### Dependence of the lattice parameter a of InAs (zinc blende) on share of As replaced by P

Calculations with PBE+D3(BJ) in CP2K serve to find the share of As replaced by P that brings the lattice parameter a of InAs (zinc blende) to 6.1419 Å, to within 0.0100 Å. Calculations are available only at 0, 25, 50, 75 and 100 %, so the answer must be chosen from these settings.

At 25 %, the starting point, the result is 6.0800 Å.

The value is below the target. As a single point gives no direction, the next run is at 0 %, which yields 6.1375 Å.

The target of 6.1419 Å is thereby reached within the tolerance, after two runs in total.